For MoAsBr (R3m), the pressure required to bring the band gap to 0.677 eV, within 0.006 eV, was established by a series of G0W0@PBE calculations with VASP. All calculations were performed on geometries previously relaxed with PBE+D3(BJ). The search is limited to the values 0, 0.5, 1 and 2 GPa, at which calculations can be performed.

At 0 GPa, a value of 0.701 eV was obtained. The first run sat at the edge of the available settings and exceeded the target. The search therefore moved inward to 1 GPa, where the result was 0.645 eV. A straight line through the last two runs reaches the target at about 0.43 GPa. The nearest available setting, 0.5 GPa, gave 0.673 eV. Agreement within the tolerance was thereby reached after three runs, and the search was ended.